At which biaxial strain in its plane does the film height of ZrSnTe4 (single layer) reach 3.40 Å, within 0.01 Å? Calculations with MACE-MPA-0 in MACE answer this. The available runs use -2, -1, 0, +1 and +2 %, and nothing lies in between.

The first run, at 0 %, gives 3.45 Å. The result lies above the target, and one run leaves the direction open. We therefore calculate at +2 % and find 3.37 Å. From a straight line through the last two points, the target lies at about +1.3 %. The nearest setting, +1 %, gives 3.41 Å. With this value inside the tolerance, no further run is needed.